We want a crystal among 11 crystals that contain gallium whose effective electron mass is 0.100 mₑ to within 0.020 mₑ. Each candidate is calculated separately with PBEsol in the unnamed code. The table lists the band gap of each candidate, taken from earlier calculations.

```
candidate,band gap (eV)
Ga5InP6 (P3m1),0.843
Ga10SbAs2P7 (Pm),0.529
AlGaHgSe4 (I-4),1.310
Sc4AlGaN6 (C2/m),0.627
Al2GaB2P5 (R3m),0.592
Al5GaN6 (P31m),3.696
AlGa4InAs6 (R3),0.311
Ga4As3P (Amm2),0.697
YGaCO (P6_3mc),1.642
ScGa2InO6 (R3),2.833
ScAl2GaO6 (R3),4.691
```

Among crystals that contain gallium, a larger band gap has mostly gone with a larger effective electron mass in earlier results, and the search uses this.

The search starts with ScGa2InO6, which yields 0.297 mₑ. To bring the value down, the next choice has a smaller band gap: AlGaHgSe4, with 1.310 eV, giving 0.137 mₑ. A linear estimate from the last two results places the target near a band gap of 0.958 eV. The closest candidate left is Ga5InP6, at 0.843 eV, which yields 0.178 mₑ. Ga5InP6 goes against the rule of thumb, since its result lies further from the target. The band gap alone does not decide the outcome. Since the value exceeds the target, we pick AlGa4InAs6, with a smaller band gap of 0.311 eV. Its result is 0.032 mₑ. A straight line through the last two results puts the target at a band gap of about 0.559 eV. Of the remaining candidates, Ga10SbAs2P7 comes nearest (0.529 eV) and gives 0.097 mₑ. The result meets the target, so this crystal ends the search.